Here the question is at which share of Co replaced by Pd the density of Co (hcp) comes to 11.437 g/cm³ (within 0.100 g/cm³). Calculations with PBEsol in VASP 6.6.1 provide the answer. Runs are available at 0, 37.5, 50, 75 and 100 % and at no other settings.

Beginning at 0 %, we find 9.489 g/cm³.

Because the first run was already at a limit of the range and came out too low, the remaining choices all fall on one side. 50 % was next in line and produced 10.832 g/cm³.

A straight line through the last two runs reaches the target at about 73 %. The nearest available setting is 75 %, which gives 11.428 g/cm³.

That result lies within the tolerance, and no further runs were needed. The search took three runs in total.